The search covers 10 indium-doped crystals and seeks a maximum gap near the Fermi level of 1.2 eV, within 0.1 eV. Each step is one PBEsol calculation in the unnamed code. The change in volume per atom of each candidate is known from earlier calculations and listed below.

\begin{tabular}{lrrr}
\hline
candidate & crystal structure & defect & change in volume (\%) \\
\hline
GaP & R-3m & In-doped, cell of 52 atoms & 0.945 \\
MgZnO2 & P4/mmm & In-doped, cell of 32 atoms & 4.039 \\
PbTiO3 & P4mm & In-doped, cell of 30 atoms & 1.066 \\
YNbGe2O8 & I-4 & In-doped, cell of 24 atoms & 5.543 \\
GeO2 & Pbcn & In-doped, cell of 24 atoms & 4.993 \\
MgZnCd2TeS3 & Pm & In-doped, cell of 32 atoms & 1.181 \\
MgGeO3 & R-3 & In-doped, cell of 40 atoms & 3.348 \\
MgPb5Se4S2 & C2/m & In-doped, cell of 48 atoms & -0.533 \\
ZnCu2SiS4 & Pmn2\_1 & In-doped, cell of 32 atoms & 2.660 \\
Pb5Te3Se2 & R-3m & In-doped, cell of 30 atoms & -0.971 \\
\hline
\end{tabular}

In earlier results for indium-doped crystals, changes in volume per atom and maximum gaps near the Fermi level mostly rise together. A larger change in volume per atom thus suggests a larger maximum gap near the Fermi level.

For In-doped GeO2, the first candidate, the maximum gap near the Fermi level is 1.7 eV.

The result is above the target. A smaller change in volume per atom is needed, so In-doped MgZnO2 (4.039 %) comes next and gives 1.2 eV.

The search is over: this is the crystal sought. Total: two runs.